Among 15 crystals of space group P3m1 that contain nitrogen, we look for a density of states near the Fermi level of 0.214 states/eV per atom within 0.020 states/eV per atom. Candidates are run one after another, with PBEsol in ABINIT.

The table lists the volume per atom of each candidate from earlier calculations.

| candidate | volume per atom (Å³) |
|---|---|
| HfTiMoN3 | 10.18 |
| Al3PN2 | 13.17 |
| Ga2AsN | 16.63 |
| Ga3AsN2 | 14.68 |
| GaInSb2N4 | 16.66 |
| GaInAsN | 18.86 |
| Ga3AsPN | 17.90 |
| In3AsPN | 22.77 |
| Ga2SbN | 18.75 |
| GaIn2Sb2N | 25.66 |
| AlIn2AsN2 | 17.03 |
| BAsPN | 13.74 |
| HfTi2CN2 | 10.27 |
| HfTiVN3 | 9.73 |
| Ta2CN | 13.26 |

Earlier results show a trend for crystals of space group P3m1 that contain nitrogen. A larger volume per atom usually comes with a lower density of states near the Fermi level. We choose candidates with this in mind.

First candidate: GaInSb2N4, with 0.240 states/eV per atom.

This is too high, so we pick a crystal with a larger volume per atom: AlIn2AsN2, at 17.03 Å³. It gives 0.212 states/eV per atom.

This crystal is the one we were looking for.